The aim here is to identify, among 14 crystals that contain hafnium, a crystal whose volume per atom equals 20.7 Å³ within 1.0 Å³. Candidates are calculated one after another with PBE in the unnamed plane-wave code.

The following table lists the candidates together with their known mean atomic mass.

| candidate | structure | mean atomic mass (u) |
|---|---|---|
| La2HfO2 | P6/mmm | 98 |
| HfH | NiAs type | 90 |
| CsHf | rock salt | 156 |
| Hf2I3 | P-3m1 | 148 |
| HfH8 | P-62m | 21 |
| Hf5H2 | I4/m | 128 |
| Hf5Te | P4/mmm | 170 |
| Hf2O | P-31m | 124 |
| Lu3HfBe4 | Im-3m | 92 |
| ScHf2 | P6_3/mmc | 134 |
| Hf3H4 | Pmmm | 77 |
| HfSi2O6 | P-3m1 | 37 |
| CeHf3O8 | P4/mmm | 67 |
| HfB3N | R-3m | 45 |

Earlier results for crystals that contain hafnium show that those with a higher mean atomic mass mostly have a larger volume per atom, and this guides the choice of candidates.

The first calculation, for HfSi2O6, gives a volume per atom of 9.1 Å³. To raise the result, the search moves to a higher mean atomic mass, selecting HfH (90 u). The value obtained is 11.9 Å³. Since the value falls short of the target, the next candidate should have a higher mean atomic mass. The choice falls on Hf5H2 (128 u), which gives 17.0 Å³. The last two results, joined by a straight line, point to a mean atomic mass of about 156 u. This is best matched among the remaining candidates by CsHf (156 u), for which the value is 44.0 Å³. Drawing a straight line through the two most recent results, the target corresponds to a mean atomic mass of approximately 132 u. The closest remaining candidate is ScHf2, at 134 u, which gives 23.1 Å³. On the basis of the results obtained so far and the criterion that guided the search, the desired crystal would be expected to have a mean atomic mass between 128 u and 134 u. None of the remaining candidates falls within this interval, and the search therefore ends without a match. The closest result was that of ScHf2, at 23.1 Å³.